**Al3NiPtMo (Amm2): adjusting the strain along [100] under uniaxial stress to reach a given density of states near the Fermi level**

In this exercise we ask at which strain along [100] under uniaxial stress the density of states near the Fermi level of Al3NiPtMo (Amm2) reaches 0.718 states/eV per atom, within 0.006 states/eV per atom. We answer the question with LDA calculations in GPAW 26.7.0. All calculations start from structures that were relaxed with r2SCAN in a previous step. The calculations in this exercise can only be run at the following settings: -2.4, -1.2, 0, +1.2 and +2.4 %.

A first run at +2.4 % gives a value of 0.604 states/eV per atom. Run one took an extreme setting and fell short. Settings on one side are all that is left. Trying +1.2 % gives 0.633 states/eV per atom. A linear estimate from the last two runs puts the target at roughly -2.3 %. The nearest setting available is -2.4 %, which gives 0.716 states/eV per atom. Since the value now falls within the tolerance, no further runs are needed, and the search finishes after three runs.